Which of 10 films with (11-20) faces that contain oxygen has an electron affinity of 2.681 eV, within 0.100 eV? I calculate the electron affinity with HSE06 in VASP 6.6.1, one candidate at a time. Earlier calculations provide the band gap for each candidate, as follows.

| candidate | crystal structure | film | band gap (eV) |
|---|---|---|---|
| GaBiTeO6(11-20) | P312 | 10.4 Å | 3.5 |
| GaSiO3(11-20) | P-31m | 7.0 Å | 4.7 |
| MgTiO3(11-20) | R3c | 5.1 Å | 5.0 |
| Y2ZnNiO6(11-20) | R-3 | 10.9 Å | 2.0 |
| CuScO2(11-20) | R-3m | 9.6 Å | 3.6 |
| InBiO3(11-20) | R3c | 11.7 Å | 3.7 |
| SrTa2O6(11-20) | P-31m | 10.6 Å | 5.8 |
| Sr2ScBiO6(11-20) | R-3 | 11.6 Å | 2.9 |
| La2MgHfO6(11-20) | R-3 | 11.4 Å | 5.2 |
| SrGeTeO6(11-20) | P312 | 5.1 Å | 3.9 |

Among films with (11-20) faces that contain oxygen, those with a larger band gap have mostly shown a smaller electron affinity in earlier results. I relied on this when selecting candidates. My first calculation is for La2MgHfO6(11-20) and gives 1.543 eV. To bring the value up, I pick SrGeTeO6(11-20), with a smaller band gap (3.9 eV), and get 3.202 eV. Drawing a straight line through the last two results, I expect the target at a band gap of about 4.3 eV. GaSiO3(11-20), with 4.7 eV, is nearest and gives 3.453 eV. Contrary to the rule of thumb, GaSiO3(11-20) took the value further from the target. The band gap clearly does not decide everything, and I go on. To bring the value down, I pick MgTiO3(11-20), with a larger band gap (5.0 eV), and get 2.660 eV. It matches the target of 2.681 eV, so the search ends with this crystal.